Our target is a density of 11.15 g/cm³ for TaFeSb (half-Heusler), within 0.02 g/cm³. We vary the biaxial strain in the (001) plane and calculate each setting with PET-OMat-S in UPET 0.3.1. At present the workflow accepts just the settings -1, -0.5, 0, +0.5 and +1 %.

We begin with a run at 0 %, which gives 11.29 g/cm³. The current value is too high, and stretching a crystal usually lowers its density. The next run therefore uses +0.5 % and returns 11.21 g/cm³.

A straight line through the last two runs reaches the target at about +0.88 %. The nearest available setting is +1 %, and it gives 11.14 g/cm³. This lies within the tolerance, and the search closes after three runs.